For In4Sb2PN (R3m), the biaxial strain in the (0001) plane is varied until the in-plane stress comes to −2.310 GPa, within 0.300 GPa. The calculations use r2SCAN in VASP. Only the settings -3, -1.5, +1.5 and +3 % are available for runs.

The search begins at −3 %, which gives −3.102 GPa. The current value is too low. Since more stretching needs more tensile stress, the next run uses +1.5 %, which gives 1.397 GPa. Next is −1.5 %, between −3 % and +1.5 %, whose results enclose the target. It gives −1.496 GPa. No setting meets the tolerance. −3 % and −1.5 % are neighbours and bracket the target of −2.310 GPa, but neither result is close enough. The closest is −3 %, with −3.102 GPa. Linear interpolation between the two reaches −2.310 GPa at about −2.3 %.